## Finding the pressure that gives Li2TaSbO6 (R3) a target band gap

For Li2TaSbO6 (R3) we ask which pressure gives a band gap of 2.893 eV within 0.020 eV. The answer comes from a series of vdW-DF-cx calculations carried out in SIESTA 5.4.2. We can only run the calculation at the following settings: 0, 3, 6, 9 and 12 GPa.

The starting run at 0 GPa comes out at 2.633 eV. The first run used a setting at one end of the range, and its value came out too low. That leaves only settings on one side, so the next run uses 6 GPa, which gives 2.842 eV.

We moved in the right direction, just not far enough. The next run, at 9 GPa, gives 2.931 eV. The settings 6 GPa and 9 GPa are neighbours, and 2.893 eV lies between their results. Since neither is close enough, we report 9 GPa as the nearest, with 2.931 eV. A straight line between the two results would give 2.893 eV at about 7.7 GPa.